The biaxial strain in the (0001) plane at which the mean nearest-neighbour distance of CrMoN2 (P6_3/mmc) reaches 2.072 Å, within 0.002 Å, is sought. It is determined by calculations with PBEsol in Quantum ESPRESSO. No settings other than 0, +1.2, +2.4 and +3.6 % are available for runs.

A first calculation is made at 0 %, with the result 2.049 Å. A value that is too low has been obtained up to this point. Given that stretching a crystal usually moves its atoms apart, the next run is made at +1.2 %. The result is 2.060 Å. The last two runs, joined by a straight line, put the target at roughly +2.5 %. The run is made at +2.4 %, the nearest available setting, and gives 2.071 Å. The result agrees with the target, 2.072 Å, to within the tolerance. The search is therefore stopped.